This section searches 14 crystals that contain cobalt for one with a density of 5.15 g/cm³ to within 0.10 g/cm³, calculating the density of each candidate in turn with PBE in VASP 6.6.1.

Known mean atomic mass of the candidates:

\begin{tabular}{lrr}
\hline
candidate & structure & mean atomic mass (u) \\
\hline
CoSn & P6\_3/mmc & 88.8 \\
CoSi2 & P6/mmm & 38.4 \\
CoSn3 & Fm-3m & 103.8 \\
FeCo3Ge4 & C2/m & 65.4 \\
AlCo3 & Im-3m & 50.9 \\
CoSi2 & Amm2 & 38.4 \\
AlCo2 & P6/mmm & 48.3 \\
Co2W & P-3m1 & 100.6 \\
CoSi & P2\_13 & 43.5 \\
CoC3 & Cu3Au type & 23.7 \\
CoSi2 & P-3m1 & 38.4 \\
Co2Si & Pnma & 48.7 \\
Co2Si & P-62m & 48.7 \\
MnCo2N2 & P-3m1 & 40.2 \\
\hline
\end{tabular}

The selection uses a trend seen in earlier results for crystals that contain cobalt: a higher mean atomic mass mostly comes with a higher density.

1. First, AlCo2 is calculated, giving 6.73 g/cm³.
2. The result is too high. CoC3, with a lower mean atomic mass of 23.7 u, follows and gives 5.22 g/cm³.

This crystal satisfies the tolerance for the target value 5.15 g/cm³, which ends the search after two runs.